I looked for a volume per atom of 12.8 Å³, within 0.8 Å³, among 10 crystals of space group P4/mmm. Each candidate was calculated in turn, using r2SCAN in VASP 6.6.1. The table lists the mean atomic mass of each candidate. These values were known beforehand.

```
candidate   mean atomic mass (u)
VWSi2Ge2                      73
CrW2O9                        47
CaPbBi2                      166
Ca2Ni2O5                      31
Zr2Hf2O                      111
TiAl2PbO6                     41
Sr3ZrHf2O9                    57
Cs2AgSbI6                    126
TiTaPb2O6                     74
BaSrHf2O6                     68
```

For crystals of space group P4/mmm, earlier results show a clear trend. A higher mean atomic mass usually means a larger volume per atom. So I picked candidates with that in mind. First up was Zr2Hf2O. The result was 18.4 Å³. That is too high, so I picked a crystal with a lower mean atomic mass: TiTaPb2O6, at 74 u. It gave 12.9 Å³. This one fits, so I stopped here.